Which of 11 films that contain silicon has a work function of 4.6 eV, within 0.1 eV? Candidates are calculated one at a time, using PBEsol in the unnamed plane-wave code.

The table lists the mean nearest-neighbour distance for each candidate. The values come from earlier calculations.

```json
[
  {"candidate": "ZrHfSi2(001)", "crystal structure": "–", "film": "12 Å, Zr at the surface", "mean nearest-neighbour distance (Å)": 2.54},
  {"candidate": "PtIrSiGe(010)", "crystal structure": "Pmc2_1", "film": "12.2 Å", "mean nearest-neighbour distance (Å)": 2.41},
  {"candidate": "WMoSi3Ge(010)", "crystal structure": "Amm2", "film": "9.1 Å", "mean nearest-neighbour distance (Å)": 2.53},
  {"candidate": "Co2Si(100)", "crystal structure": "Pnma", "film": "4.8 Å", "mean nearest-neighbour distance (Å)": 2.27},
  {"candidate": "LaAlSi2(11-20)", "crystal structure": "P-3m1", "film": "10.4 Å", "mean nearest-neighbour distance (Å)": 2.60},
  {"candidate": "Th2SiGe(010)", "crystal structure": "Pmc2_1", "film": "17.6 Å", "mean nearest-neighbour distance (Å)": 2.85},
  {"candidate": "CoNiSiGe(010)", "crystal structure": "P2_1/m", "film": "4.9 Å", "mean nearest-neighbour distance (Å)": 2.25},
  {"candidate": "AgSi4(100)", "crystal structure": "Fmmm", "film": "7.4 Å", "mean nearest-neighbour distance (Å)": 2.41},
  {"candidate": "ThCu2Si2(100)", "crystal structure": "P4/nmm", "film": "4.1 Å", "mean nearest-neighbour distance (Å)": 2.45},
  {"candidate": "W2SiGe(11-20)", "crystal structure": "P-6m2", "film": "7.8 Å", "mean nearest-neighbour distance (Å)": 2.49},
  {"candidate": "LaSi2(100)", "crystal structure": "I4_1/amd", "film": "6.4 Å", "mean nearest-neighbour distance (Å)": 2.58}
]
```

Earlier results for films that contain silicon show a trend. Those with a larger mean nearest-neighbour distance mostly have a smaller work function. This guides the choice.

1. First up: ZrHfSi2(001), with a calculated work function of 3.2 eV.
2. The result falls short of the target. So the search moves to a smaller mean nearest-neighbour distance, picking CoNiSiGe(010) (2.25 Å). The result is 4.8 eV.
3. Linear estimate for the mean nearest-neighbour distance: about 2.29 Å. Nearest remaining candidate: Co2Si(100), at 2.27 Å. Result: 4.7 eV.

This is the crystal sought. The search ends after three runs.